Problem: at which strain along [010] under uniaxial stress does the minimum direct gap of WSeS (Cm) reach 1.391 eV, within 0.004 eV? Calculations with vdW-DF-cx in SIESTA 5.4.2 answer this. The calculations are restricted to the settings -1.5, 0, +1.5 and +3 %.

Starting at -1.5 % gives 1.345 eV.

The first run lies at a limit of the range, and its result is too low. Only one direction is left. The run at 0 % gives 1.389 eV. The deviation from the target 1.391 eV is within the tolerance. The search ends here.